We look for the share of Se replaced by Te at which ZnBe3Se3S (R3m) has a density of 4.926 g/cm³, within 0.030 g/cm³. All runs use MACE-MPA-0+D3(BJ) in MACE. Runs are possible only at 0, 33.3, 66.7 and 100 %.

At 0 %, the first run gives 4.244 g/cm³. Result of the first run: too low, at the end of the range of settings. The search therefore continues on the one remaining side, with 33.3 %, which gives 4.504 g/cm³. By a straight line through the last two points, the target lies near 87 %. At 100 %, the closest available, the result is 4.924 g/cm³. That lies within tolerance of the target of 4.926 g/cm³. The search ends after three runs.